**Search for the biaxial strain in the (111) plane that gives RuGe (P2_13) a target in-plane stress**

At which biaxial strain in the (111) plane does RuGe (P2_13) have an in-plane stress of -7.231 GPa? A deviation of up to 0.700 GPa is accepted. The search uses PBE calculations run in GPAW. Calculations can be performed at -2, -1, +1 and +2 % and at no other setting.

Run 1: +2 %. Result: 6.622 GPa. The last result was too high. It follows from physics that more stretching needs more tensile stress. The search accordingly proceeds to +1 %. The run gives 3.456 GPa. By a straight line through the last two points, the target lies near -2.4 %. -2 % is the nearest setting available. It yields -7.701 GPa. This value is within the tolerance around the target of -7.231 GPa. The search is complete after three runs.